The aim is to find, among 10 films that contain niobium, one with a work function of 4.83 eV, to within 0.03 eV. The work function is calculated with PBEsol in Quantum ESPRESSO, one candidate at a time. For each candidate, the mean nearest-neighbour distance from earlier calculations is as follows.

```
candidate,crystal structure,film,mean nearest-neighbour distance (Å)
Nb3CN2(001),Immm,14.1 Å,2.14
Nb2W3(010),Fmmm,6.8 Å,2.72
KLaNb2O6(100),I-42m,11.3 Å,2.08
TaNbC(11-20),P3m1,6.2 Å,2.10
NbP(11-20),WC type,9.9 Å,2.48
TiNbCu2(100),P2/m,14.4 Å,2.61
NbW(100),Cmmm,9.6 Å,2.69
ZrNbP(001),Pnma,4.1 Å,2.54
ZrNbCN(11-20),P3m1,6.2 Å,2.10
HfTaNbC3(010),Imm2,4.5 Å,2.16
```

In films that contain niobium, as earlier results show, a larger work function mostly accompanies a larger mean nearest-neighbour distance. The search uses this as a guide. First comes ZrNbP(001). Its work function is 3.93 eV. The last result is too low, so a crystal with a larger mean nearest-neighbour distance comes next: Nb2W3(010), at 2.72 Å. It gives 4.83 eV. The search ends with this crystal, which meets the target after two runs.